Problem: find the pressure for which the lattice parameter b of Ga2B2PN3 (Pmm2) equals 2.859 Å within a tolerance of 0.003 Å. Calculations use PBE+D3(BJ) in Quantum ESPRESSO. Consider only 0, 2, 4, 6 and 8 GPa, since runs at any other setting are not possible here.

The run at 4 GPa returns 2.850 Å.

The value so far is too low. Since pressure usually shortens the lattice parameters, the next setting is 2 GPa. It gives 2.866 Å.

No available setting meets the tolerance. The target 2.859 Å falls between the results for 2 GPa and 4 GPa, which are adjacent settings. The closest result is 2.866 Å, at 2 GPa. A straight line between the two results gives about 2.9 GPa for the target.